At which biaxial strain in the (100) plane the mean nearest-neighbour distance of TaV3O8 (Cmmm) comes to 1.942 Å, within 0.002 Å, is settled here by calculations with PBEsol in VASP 6.6.1. Only the settings -1.6, -0.8, 0, +0.8 and +1.6 % were available for the runs.

At 0 %, the first run yields 1.935 Å. It is known that stretching a crystal usually moves its atoms apart. With the present value too low, the next run therefore uses +0.8 %, which yields 1.943 Å. The tolerance is satisfied at this point, which concludes the search.